For MgZnO2 (R-3m), we search for the biaxial strain in the (0001) plane that brings the band gap to 2.40 eV within 0.01 eV. Each run is a WC calculation in GPAW 26.7.0. Structural relaxation was done beforehand with PBE. We can run the calculation at -1.5, -0.75, 0, +0.75 and +1.5 %, and at no other setting.

The search begins at 0 %, with a result of 2.35 eV. The value is below the target. With only one point we cannot tell the direction, so we try +1.5 % next and get 2.25 eV. A straight line through the last two runs reaches the target at about -0.75 %. The nearest available setting is -0.75 %, which gives 2.40 eV. The result lies within the tolerance, which completes the search after three runs.